Searching crystals of three elements for a target Debye temperature

Which of 13 crystals of three elements has a Debye temperature of 190.6 K, within 20.0 K? We calculate the Debye temperature for one candidate at a time, with PET-MAD-S 1.6 in UPET. Earlier work gives us the mean nearest-neighbour distance for all candidates. The table collects them.

| candidate | structure | mean nearest-neighbour distance (Å) |
|---|---|---|
| AlGa4P5 | I-4m2 | 2.36 |
| NaTlF4 | R-3m | 2.23 |
| TiMo3N4 | P2/m | 2.16 |
| CdAg2Au | P-3m1 | 2.92 |
| CuScO2 | P6_3/mmc | 1.90 |
| Si3Ge3N8 | C2 | 1.76 |
| In6Sb5As | Cm | 2.77 |
| Hf2MoN3 | P-3m1 | 2.21 |
| Ti3TaSi4 | Pm | 2.47 |
| Si2CN | R-3m | 2.04 |
| Ta8CN7 | Pm | 2.01 |
| MgGeN2 | P3m1 | 1.87 |
| V2Si3Ge | Amm2 | 2.56 |

Earlier results for crystals of three elements show that those with a larger mean nearest-neighbour distance mostly have a lower Debye temperature. We use this to guide the choice.

Candidate one is Hf2MoN3. The calculation gives 418.5 K. This is too high. So we pick a crystal with a larger mean nearest-neighbour distance: V2Si3Ge, with 2.56 Å. It gives 689.6 K. V2Si3Ge breaks the rule of thumb. Its result moves away from the target. The mean nearest-neighbour distance alone does not decide. We continue. We need a lower value, so we move to a larger mean nearest-neighbour distance. CdAg2Au has 2.92 Å and gives 177.7 K. This crystal meets the target. No further calculation is needed.